# Screening films that contain phosphorus for a target electron affinity

Which of 13 films that contain phosphorus has an electron affinity of 3.81 eV, within 0.04 eV? To find out, we calculate the electron affinity for one candidate after another with PBEsol in VASP 6.6.1.

For each candidate, the band gap is known from earlier work, and the table below summarises it.

```
candidate,crystal structure,film,band gap (eV)
BP(10-10),wurtzite,16.5 Å,0.35
Ga2InSbP2(100),I-4m2,8.2 Å,0.62
AlGaBP3(010),Imm2,3.6 Å,1.21
Ga5As3P2(11-20),R3m,5.9 Å,0.21
Al2In3P5(11-20),R3m,6.1 Å,0.55
Al2Ga2InP5(100),I-4m2,7.8 Å,1.05
CdSnP2(11-20),R3m,4.2 Å,1.31
Al3P2N(11-20),P3m1,7.2 Å,1.50
AlGa4P5(11-20),R3m,7.7 Å,1.15
Al3Ga2Sb4P(11-20),R3m,4.2 Å,1.38
AlGa2P3(100),C2,11.6 Å,1.08
BiPO4(001),Cmcm,14.4 Å,3.76
Al4InSb4P(100),I-4,14.4 Å,0.53
```

Since earlier results for films that contain phosphorus show that those with a larger band gap mostly have a smaller electron affinity, we let the band gap guide which candidate comes next.

1. The search begins with Al2In3P5(11-20), at 4.88 eV.
2. Because the result is too high, we choose BiPO4(001) next, whose band gap of 3.76 eV is larger. Its value is 3.51 eV.
3. Below target. A candidate with a smaller band gap is taken: Al3P2N(11-20), band gap = 1.50 eV, giving 4.04 eV.

The search is closed without a match. In the course of three runs, the computed results and the search rule together indicated that the crystal we want should have a band gap between 1.50 eV and 3.76 eV, yet none of the candidates still left to try has a band gap in that span. The closest we came was with Al3P2N(11-20), at 4.04 eV.